On the share of Ge replaced by Si required for a given mean nearest-neighbour distance of MgGeN2 (P3m1)

I searched for the share of Ge replaced by Si that gives MgGeN2 (P3m1) a mean nearest-neighbour distance of 1.82 Å, accepting a deviation of 0.01 Å. All runs used PBEsol with VASP 6.6.1. Calculations can only be run at the following settings: 0, 33.3, 66.7 and 100 %.

At 66.7 %, the calculation gives 1.80 Å.

Too low, but with only one run the direction is unknown. A run at 33.3 % gave 1.82 Å. With the result inside the tolerance, the search stops at this point.